This memo tracks a search: for YTaO4 (P2/c), what biaxial strain in the (100) plane brings the mean nearest-neighbour distance to 1.9869 Å within 0.0004 Å? Each run uses PBEsol in VASP. Keep in mind that the calculations can only be done at 0, +1, +2 and +3 %.

We start at 0 % and get 1.9782 Å. So far the result is too low. We know that stretching a crystal usually moves its atoms apart, so that points to +1 % as the next setting. It gives 1.9810 Å. A straight line through the last two runs reaches the target at about +3.1 %. The nearest available setting is +3 %, which gives 1.9871 Å. Good enough: it is inside the tolerance band around 1.9869 Å, so no further runs are needed.

The table below lists every run from this memo in the order it was carried out.

```
strain (%)  mean nearest-neighbour distance (Å)
0                                        1.9782
1                                        1.9810
3                                        1.9871
```